### A crystal with the chosen band gap among crystals of three elements

I am looking for a crystal among 11 crystals of three elements whose band gap is 2.032 eV, within 0.100 eV. Each candidate is calculated in turn with PBEsol in Elk 10.4.9. Structural relaxation was done beforehand with r2SCAN. The following table gives the known mean atomic mass for every candidate.

```
candidate	structure	mean atomic mass (u)
Cu5AuSn6	P-3m1	102.25
SrZrO3	cubic perovskite	45.37
LiInO2	R-3m	38.44
Sc3AlC	Pm-3m	34.77
Hg4SeS3	P3m1	122.19
LaPb2Bi	P4/mmm	190.57
BaCd2As2	P-3m1	102.40
Mg2ZnO3	P-3m1	27.00
CsBaH3	cubic perovskite	54.65
AgGaS2	P3m1	60.43
HfTiO4	P-4m2	48.39
```

The choice is guided by earlier results for crystals of three elements. In these, crystals with a higher mean atomic mass mostly have a smaller band gap. The first candidate is Mg2ZnO3, and its band gap comes out as 3.104 eV. Since the value is too high, a higher mean atomic mass is needed. AgGaS2 has 60.43 u and gives 0.782 eV. The last two results, on a straight line, call for a mean atomic mass near 42.43 u. SrZrO3 comes closest with 45.37 u and gives 3.265 eV. A linear estimate from the last two results gives a mean atomic mass of about 52.85 u. The closest remaining candidate is CsBaH3 (54.65 u). Its result is 1.971 eV. The search is complete after four runs, since this crystal is the one that was looked for.